The question was what biaxial strain in the (001) plane brings the mean nearest-neighbour distance of HfTi3O8 (Cm) to 1.8509 Å, give or take 0.0008 Å. I searched for the answer with PBE in VASP. Any run I do has to be at one of -2.25, -1.5, -0.75 and 0 %, as no other settings are possible.

At 0 %, the first result was 1.8676 Å. The value so far was too high. Since stretching a crystal usually moves its atoms apart, I knew which side to go to, and the next run at -0.75 % gave 1.8602 Å. A linear estimate from the two latest runs gives about -1.69 %. The nearest available setting is -1.5 %, and there the result was 1.8551 Å. Following a straight line through the last two results, I expected the target near -2.12 %. So I tried -2.25 %, the nearest setting, and got 1.8511 Å. This is close enough to 1.8509 Å, and the search ended with that run.